### Biaxial strain in the (001) plane as a handle on the Drude plasma energy of TiGa3 (I4/mmm)

The goal is a Drude plasma energy of 4.590 eV, within 0.006 eV, for TiGa3 (I4/mmm). The setting to adjust is the biaxial strain in the (001) plane, and each run uses PBEsol in the unnamed plane-wave code. The settings that can be run are -0.5, 0, +0.5 and +1 %, and nothing in between.

We start at 0 % and obtain 4.635 eV. At this point the result is too high, but one run cannot show the direction. A second run at +0.5 % yields 4.587 eV. That is close enough to 4.590 eV to lie within the tolerance, so the search stops after two runs.